## Finding the shear strain between [110] and [001] that gives AlP (zinc blende) the band gap we want

We run VASP with PBEsol on AlP (zinc blende) and change the shear strain between [110] and [001] until the band gap lands on 1.254 eV, within 0.010 eV. Here the calculations cover 0, +1.2, +2.4 and +3.6 % and no other settings.

Our first try is at 0 %, and it comes out at 1.451 eV. Starting at an end of the range, we get a value that is too high. That leaves one direction to search in. +1.2 % comes next and gives 1.395 eV. A straight line through the last two runs hits the target at about +4.2 %. The nearest setting we can use is +3.6 %, and it gives 1.260 eV. We now hit 1.254 eV within the tolerance, which finishes the search after three runs.